Among 10 crystals that contain phosphorus, the workflow seeks one with a minimum direct gap within 0.1 eV of 0.8 eV, calculating the minimum direct gap with TASK in GPAW 26.7.0 for one candidate at a time. Geometries were relaxed with PBEsol in a preceding step. The following table gives the mean atomic mass of every candidate, known in advance.

| candidate | structure | mean atomic mass (u) |
|---|---|---|
| In3CuP2Te2 | P-4m2 | 90.64 |
| GaP | wurtzite | 50.35 |
| AlGaAsP | Pmm2 | 50.65 |
| AlP | wurtzite | 28.98 |
| Al3SbP2 | I-4m2 | 44.11 |
| BP | zinc blende | 20.89 |
| Al3AsP2 | P3m1 | 36.30 |
| NiP2 | C2/c | 40.21 |
| GaAlP2 | P3m1 | 39.66 |
| Ga3SbP2 | I-4m2 | 65.48 |

Within crystals that contain phosphorus, candidates with a higher mean atomic mass have mostly shown a smaller minimum direct gap in earlier results, which directs the selection.

The search starts with Al3SbP2, whose minimum direct gap comes out as 2.1 eV. The result lies above the target, so the search moves to a higher mean atomic mass. Ga3SbP2, at 65.48 u, gives 1.3 eV. Next, with a higher mean atomic mass: In3CuP2Te2 (90.64 u), giving 0.8 eV. The target is met by In3CuP2Te2 with 0.8 eV, after three runs.